# Finding the strain along [010] under uniaxial stress that gives ZnGeAsP (I2_12_12_1) its wanted transverse strain

At which strain along [010] under uniaxial stress does the transverse strain of ZnGeAsP (I2_12_12_1) reach 0.34 %, within 0.06 %? Calculations with PBE in GPAW answer this. The available runs use -2, -1, +1 and +2 %, and nothing lies in between.

Starting at -2 %, we find 0.64 %. So far the value is too high. We know that a crystal that is stretched in one direction usually shrinks across it. This points to -1 % as the next setting, and it yields 0.31 %. This lies within the tolerance, so the search stops after two runs.